Target in-plane stress for TiNiSi2 (P4/mmm): a search over biaxial strain in the (001) plane

This workflow looks for the biaxial strain in the (001) plane that brings the in-plane stress of TiNiSi2 (P4/mmm) to 3.61 GPa, allowing a deviation of 0.90 GPa, and answers the question with PBEsol calculations in GPAW 26.7.0. The available settings are -3, -1.5, +1.5 and +3 %, and runs at any other setting are not possible.

A first calculation at +3 % yields 7.42 GPa. The latest result is too high. The next setting is taken from the side indicated by the fact that more stretching needs more tensile stress, so the search proceeds to +1.5 %, where the value is 3.94 GPa. This result lies within the tolerance around the target of 3.61 GPa, so the search stops here after two runs.